# A target formation energy among crystals that contain tungsten

Among 11 crystals that contain tungsten, we look for one with a formation energy of 0.34 eV/atom, within 0.07 eV/atom. The formation energy is calculated for one candidate at a time with r2SCAN in VASP 6.6.1. For each of the candidates, the mean nearest-neighbour distance is known from previous calculations:

```
candidate  structure  mean nearest-neighbour distance (Å)
HfWSi4          Cmmm                               2.6694
W2Si3C5        I-4m2                               1.9246
NbW3Si7Ge         Cm                               2.6158
WMo2Sn6         C222                               2.8991
TaNbW2          Pmmm                               2.7878
WTeO6           P4cc                               1.8619
RhW             Pmma                               2.7092
Ta3W5           Pmmm                               2.7669
Ta6WC7          C2/m                               2.2136
HfWO4        P-42_1m                               1.9858
TaWMo2N4        Pmm2                               2.1714
```

Previous results for crystals that contain tungsten point to a pattern. Those with a larger mean nearest-neighbour distance tend to have a higher formation energy, and this pattern steers the search.

Starting with HfWSi4, we find a formation energy of -0.25 eV/atom. This is too low, so the next candidate should have a larger mean nearest-neighbour distance: WMo2Sn6, with 2.8991 Å. It gives 0.34 eV/atom. This result is within the tolerance, and so this crystal is the answer to the search.